Our task is to find, among 13 crystals that contain nitrogen, a crystal whose formation energy is -1.88 eV/atom, within 0.09 eV/atom. Each candidate is calculated in turn with HSE06, using VASP. We start from values of mean nearest-neighbour distance that were already calculated for every candidate:

```
candidate         mean nearest-neighbour distance (Å)
KN3 (R-3m)                                     1.6000
Ga2B3N5 (Cm)                                   1.6340
YAl2InN4 (P2/m)                                2.1370
YMgNO (P4/mmm)                                 2.2488
YScAlInN4 (P2/m)                               2.1985
Al5Ga3P4N4 (P1)                                2.0297
YN (rock salt)                                 2.4386
ScZn2PN4 (I-4)                                 1.8075
CuAsN2 (I-42d)                                 1.8747
BaNbNO2 (P4mm)                                 2.0894
YSc2InN4 (P2/m)                                2.2847
SrNbNO2 (P4mm)                                 2.0404
YSc2InN4 (P4mm)                                2.2369
```

We let earlier results for crystals that contain nitrogen guide the choice. In those, a larger mean nearest-neighbour distance mostly came with a lower formation energy. Starting with CuAsN2, we obtain 0.38 eV/atom. The result is above the target. We therefore try YN, with a larger mean nearest-neighbour distance of 2.4386 Å, and obtain -1.90 eV/atom. The search is finished, since this crystal comes close enough to -1.88 eV/atom. It took two runs.